Calculations with LDA, performed in CP2K, are used to determine the biaxial strain in the (001) plane at which SnC (zinc blende) attains a maximum zone-centre phonon frequency without LO shift of 561.98 cm⁻¹, within 2.00 cm⁻¹. The admissible settings for a run are limited to -1.5, 0, +1.5 and +3 %.

The initial run is made at 0 % and gives 572.63 cm⁻¹. The value lies above the target. To establish the direction, a second run is made at -1.5 %, with the result 587.33 cm⁻¹. A straight line through the last two runs reaches the target at about +1.1 %. The nearest available setting, +1.5 %, gives 561.75 cm⁻¹. This satisfies the tolerance. In total the search comprised three runs.

In order of execution, the runs were as follows.

```
strain (%)	max. phonon at Γ, no LO shift (cm⁻¹)
0	572.63
-1.5	587.33
1.5	561.75
```